GaIn3O6 (R3): the strain along [0001] under uniaxial stress is sought at which the mean nearest-neighbour distance equals 2.0839 Å within 0.0006 Å. Runs use PBE in VASP. Runs are available only at -2.4, -1.2, 0, +1.2 and +2.4 %.

Starting at -2.4 %, the calculation gives 2.0712 Å. The result so far is too low, and stretching a crystal usually moves its atoms apart. This points to 0 %, which gives 2.0773 Å. The last two runs, joined by a straight line, put the target near +2.6 %. The run at +2.4 %, the closest setting available, gives 2.0842 Å. The result lies within tolerance. Total: three runs.